Calculations with HSE06@PBE in GPAW tell us at which pressure the band gap of BaO2 (Pnma) equals 5.312 eV within 0.010 eV. Before these calculations, the crystal structures were relaxed with r2SCAN. The available runs use 0, 1.5, 3 and 4.5 GPa, and nothing lies in between.

Starting at 0 GPa, we find 5.233 eV. The search starts at the end of the available range, but the value there is too low. As a result, every remaining candidate lies on one side, and 3 GPa comes next. It yields 5.330 eV. The runs at 0 GPa and 3 GPa enclose the target. A run at 1.5 GPa, in between, yields 5.281 eV. No available setting meets the target of 5.312 eV. The neighbouring settings 1.5 GPa and 3 GPa bracket it, yet both miss the tolerance. Of the two, 3 GPa comes closest at 5.330 eV, and a linear interpolation places the target near 2.4 GPa.